Using PET-OMat-S calculations in UPET, one crystal at a time, we look among 9 crystals of space group Aem2 for a longitudinal speed of sound of 3.541 km/s, within 0.100 km/s. For each candidate, the volume per atom has been calculated before, and we gather these values in the table below.

| candidate | volume per atom (Å³) |
|---|---|
| CdCu2SiS4 | 20.0 |
| MgGePb2N4 | 15.7 |
| ScAl2InN4 | 12.8 |
| In2CuAgSe4 | 27.3 |
| MgZnCd2Te4 | 34.1 |
| VMoSi2Ge2 | 14.2 |
| ZrZnCu2Se4 | 23.7 |
| Hf3TaSiGe | 18.4 |
| GaInAg2Te4 | 33.6 |

Earlier results for crystals of space group Aem2 show that volume per atom and longitudinal speed of sound mostly move in opposite directions, so that a larger volume per atom tends to go with a smaller value of longitudinal speed of sound. We use this to guide the choice among the candidates.

1. Beginning with Hf3TaSiGe, we find 4.752 km/s.
2. We are above the target and therefore move to a larger volume per atom. For ZrZnCu2Se4, at 23.7 Å³, we find 3.626 km/s.

With this result the search ends, since the crystal matches the target of 3.541 km/s.